# Ge (diamond): the pressure for a given mean nearest-neighbour distance

At which pressure does the mean nearest-neighbour distance of Ge (diamond) reach 2.45 Å, within 0.01 Å? Calculations with PBE in CP2K answer this. Runs are possible only at 0, 2, 4 and 8 GPa.

The first run is at 0 GPa and gives 2.50 Å. So far the value is too high. It is known that pressure usually brings the atoms closer together. This points to 2 GPa as the next setting. The result is 2.48 Å.

The linear estimate from the last two runs is about 5.0 GPa. The next run uses the nearest available setting, 4 GPa, and gives 2.45 Å. This matches the target of 2.45 Å within the tolerance. The search stops here.